At which biaxial strain in the (001) plane does the density of MgZnO2 (P4/mmm) reach 5.15 g/cm³, within 0.01 g/cm³? This was determined with WC calculations in Quantum ESPRESSO. Only the settings 0, +1, +2 and +3 % were accessible in the calculations.

Starting at 0 %, the calculation yields 5.26 g/cm³.

Given that stretching a crystal usually lowers its density, and that the value so far is too high, the next setting is +2 %. It gives 5.14 g/cm³. This lies within the tolerance, so the search ends here.